Screening crystals that contain carbon for a set density

The task: find, among 11 crystals that contain carbon, a crystal whose density comes within 0.30 g/cm³ of 6.51 g/cm³. GPAW computes one candidate after the other with PBEsol.

The mean atomic mass of every candidate is already known, as the table below lists.

```
candidate           mean atomic mass (u)
Si6Ge3Sn2C (P1)                     53.0
Ti2Nb2C3N (I4/mmm)                  41.4
Hf4TiC5 (C2/m)                      82.2
CaGeCS (Pmm2)                       39.2
Ti4C3 (Cmmm)                        32.5
SiGePb4C2 (Pm)                     119.2
NbVC (I-4m2)                        52.0
TiTaWC3 (C2/m)                      74.8
Ta2CN (I4_1/amd)                    97.0
ScTaInC (P-6m2)                     88.2
VCr5C4 (P-3m1)                      35.9
```

The search draws on a trend in earlier results for crystals that contain carbon. Those with a higher mean atomic mass mostly show a higher density.

First up is TiTaWC3, yielding 12.00 g/cm³. Since the value lies above the target, we choose Ti4C3 for its lower mean atomic mass, 32.5 u. Its result is 4.79 g/cm³. On a straight line, the target sits at a mean atomic mass around 42.6 u. We pick Ti2Nb2C3N, whose mean atomic mass of 41.4 u comes closest, and obtain 6.66 g/cm³. This crystal fits the target, and the search finishes after three runs.